The task is to find the biaxial strain in the (100) plane that brings the strain normal to the plane of TaNbMo2P4 (Imm2) to -1.3 %, within 0.1 %, with PBE calculations in VASP 6.6.1. Calculations are available only at -1.6, -0.8, +0.8 and +1.6 %.

The first run, at -0.8 %, gives 0.7 %. The value so far is too high. Since a crystal that is stretched in a plane usually gets thinner across it, the next setting is +1.6 %, which gives -1.3 %. The search thus ends after two runs, the target of -1.3 % being met within the tolerance.